We look for a band gap of 2.922 eV, within 0.100 eV, among 13 crystals that contain tin. Each candidate is calculated separately. The method is PBE, the program CP2K. Before these calculations, all structures had been relaxed with PBEsol.

We start from the mean atomic mass, which is known for all candidates:

| candidate | structure | mean atomic mass (u) |
|---|---|---|
| Si4Sn5C7 | P3m1 | 49 |
| Zr2HfSnO8 | Amm2 | 51 |
| GeSnSb2Te5 | Cm | 119 |
| AgAuSn8 | C222 | 125 |
| ZrSnN2 | Ima2 | 59 |
| Hf2SiSnO8 | Immm | 53 |
| HfSnTe4 | Imma | 135 |
| Ag5Au3Sn8 | Pm | 130 |
| ZrSnPb2O6 | P4mm | 72 |
| SnPN3 | Amm2 | 38 |
| BaSnC2S2N2Cl2 | Pm | 44 |
| BaSrTiSnO6 | P4mm | 49 |
| SnSiO4 | P2 | 35 |

The mean atomic mass helps us here. In earlier results for crystals that contain tin, crystals with a higher mean atomic mass mostly had a smaller band gap.

1. The search begins with SnPN3, which gives 1.419 eV.
2. This lies below the target. So we move to a lower mean atomic mass. SnSiO4 has 35 u and gives 2.840 eV.

The result is close enough to 2.922 eV, and the search stops here.